## Selecting among crystals that contain cadmium by maximum zone-centre phonon frequency without LO shift

The aim is to find, among 10 crystals that contain cadmium, a crystal whose maximum zone-centre phonon frequency without LO shift comes to 333 cm⁻¹ within 20 cm⁻¹. The maximum zone-centre phonon frequency without LO shift of one candidate at a time is calculated with PBEsol in the unnamed plane-wave code. Earlier calculations give the bulk modulus of each candidate, and these values are listed in the following table.

| candidate | structure | bulk modulus (GPa) |
|---|---|---|
| Mg2ZnCdO4 | Pm | 119.06 |
| Zn4CdSe2S3 | R3m | 68.45 |
| Cd5Te2Se2S | R3m | 47.79 |
| AlInCdO4 | R3m | 161.32 |
| CdAu2SnTe4 | I-42m | 50.27 |
| Zn3CdSe2S2 | R3m | 66.49 |
| MgCdHg3Te5 | Imm2 | 40.26 |
| Mg2ZnCdO4 | P4/mmm | 158.65 |
| CdAg | CsCl type | 98.02 |
| CdSn4Te5 | I4 | 48.03 |

Earlier results for crystals that contain cadmium show that those with a higher bulk modulus mostly have a higher maximum zone-centre phonon frequency without LO shift, and this guided the choice of candidates.

The first candidate is Cd5Te2Se2S, which gives 267 cm⁻¹.

The result is too low. A crystal with a higher bulk modulus is chosen next, namely Zn3CdSe2S2, with 66.49 GPa, and the calculation gives 331 cm⁻¹.

This crystal is therefore the one the search was looking for, found after two runs.